# Finding a crystal with a chosen entropy at 298 K among crystals that contain germanium

The question in this section is which of 15 crystals that contain germanium has an entropy at 298 K of 30.1 J/(K·mol of atoms), to within 1.0 J/(K·mol of atoms). The entropy at 298 K was calculated one candidate at a time with PET-OMAD-S in UPET 0.3.1.

For each of the candidates, the volume per atom is known from previous calculations. These values are given below.

```
candidate              volume per atom (Å³)
Si7Ge (P-43m)                         20.32
ZrHfGe2 (P4/mmm)                      19.53
LiCu2Ge (Heusler)                     12.22
Mg8GeSn3 (Pm-3m)                      24.51
GeSiC2 (P-4m2)                        11.09
MgGeAs2 (I-42d)                       24.64
ZnCu2GeS4 (I-42m)                     18.17
Hf4Ni4Ge3Sn (P-43m)                   16.76
GeTe (R3m)                            26.11
TiPdGe (half-Heusler)                 16.96
GeC7 (P-43m)                           7.07
Si3Ge (P-4m2)                         20.60
Ge2SnPb (P-4m2)                       30.10
CaNi2Ge2 (I4/mmm)                     16.06
MgZnGe2O6 (R3)                         9.86
```

Among crystals that contain germanium, previous results show that the entropy at 298 K is mostly higher where the volume per atom is larger, so the choice was guided by the volume per atom.

For the first candidate, MgZnGe2O6, the entropy at 298 K is 16.2 J/(K·mol of atoms). Since the result is too low, I moved to ZnCu2GeS4, whose volume per atom is larger at 18.17 Å³, and this gives 30.3 J/(K·mol of atoms). As this falls within the tolerance, this crystal is the one sought, and no further crystals were examined.